Among 12 crystals of space group P-3m1, one is sought with a maximum zone-centre phonon frequency without LO shift of 329 cm⁻¹, within 20 cm⁻¹. Since each maximum zone-centre phonon frequency without LO shift must be calculated with PET-OMAD-S in UPET 0.3.1, the candidates are taken one by one. The following table gives the known mean atomic mass of every candidate.

| candidate | mean atomic mass (u) |
|---|---|
| Ba2SnS3 | 81.59 |
| Mg2ZnO3 | 27.00 |
| Al2CdPt | 90.36 |
| ZrCu2Bi2 | 127.26 |
| W2TeO9 | 53.27 |
| Cd3TeSe2 | 103.80 |
| HfTa5C6 | 96.28 |
| Ge2Pb | 117.49 |
| CaHg2Bi2 | 171.84 |
| TiAl | 37.42 |
| Ca2TiNbSe6 | 69.48 |
| Sc5InN6 | 35.30 |

Among crystals of space group P-3m1, a higher mean atomic mass has mostly been found together with a lower maximum zone-centre phonon frequency without LO shift in earlier results. The search makes use of this. For CaHg2Bi2, taken first, the result is 163 cm⁻¹. The result falls short of the target. The next candidate therefore has a lower mean atomic mass: Ge2Pb (117.49 u), which gives 245 cm⁻¹. According to a straight line through the last two points, the target lies at a mean atomic mass of about 61.81 u. The remaining candidate closest to this is Ca2TiNbSe6 (69.48 u), giving 298 cm⁻¹. A linear estimate from the last two results suggests a mean atomic mass of about 41.40 u. The closest remaining candidate is TiAl, at 37.42 u, which yields 338 cm⁻¹. Since this is within the tolerance, this crystal is the one that was looked for.